### Finding the isotropic strain that gives CdSe (zinc blende) a target pressure

Calculations with r2SCAN in the unnamed plane-wave code are used to find at which isotropic strain the pressure of CdSe (zinc blende) comes to -2.11 GPa, within 0.10 GPa. Only the settings +0.5, +1, +1.5, +2, +2.5 and +3 % can be used.

The search begins at +2 %, which gives -2.67 GPa.

The last result is too low, and compressing the lattice raises the pressure. The next setting is +1 %. It yields -1.43 GPa.

Drawing a straight line through the last two results gives about +1.55 %. At +1.5 %, the nearest setting, the result is -2.07 GPa.

This is within the tolerance, so the search ends.